## Finding a crystal with a given elastic constant C11 among crystals that contain silver

Calculations with PET-OMAD-S in UPET were used to find, among 10 crystals that contain silver, one whose elastic constant C11 is 161.24 GPa, within 4.00 GPa. One candidate was calculated at a time.

The table below gives the formation energy for each candidate, as obtained in earlier calculations.

| candidate | structure | formation energy (eV/atom) |
|---|---|---|
| GaCd2AgSe4 | I-42m | −0.48 |
| V3Ag | Cu3Au type | 0.36 |
| AlAg | NiAs type | −0.09 |
| GaAgSiSe4 | I-4 | −0.42 |
| GaAgTe2 | I-42d | −0.21 |
| MgZnAg6 | P4/mmm | −0.10 |
| Ag3Au | Cu3Au type | −0.04 |
| AgPtIr3 | R3m | 0.15 |
| Ti2CuAg | P4mm | −0.10 |
| Ag2HgSiTe4 | I-42m | −0.05 |

The candidates were chosen with the help of earlier results for crystals that contain silver, in which a higher formation energy mostly goes together with a higher elastic constant C11.

First, AgPtIr3 was calculated, with a result of 502.08 GPa. The result exceeded the target, and GaCd2AgSe4, whose formation energy was −0.48 eV/atom, was chosen for its lower formation energy. It gave 68.53 GPa. A linear estimate from the last two results places the target at a formation energy of about −0.35 eV/atom. The nearest remaining candidate is GaAgSiSe4, at −0.42 eV/atom, which gave 52.12 GPa. Against the rule of thumb, GaAgSiSe4 took the result further from the target. Evidently the formation energy is not the only thing that matters, and the search went on. To bring the result up, GaAgTe2 was taken next, as its formation energy of −0.21 eV/atom is higher. It gave 61.87 GPa. Too low, so the search moved to a higher formation energy, choosing Ag3Au at −0.04 eV/atom. It gave 161.46 GPa. With this value the target of 161.24 GPa is reached within the tolerance, and this crystal was taken as the answer after five runs.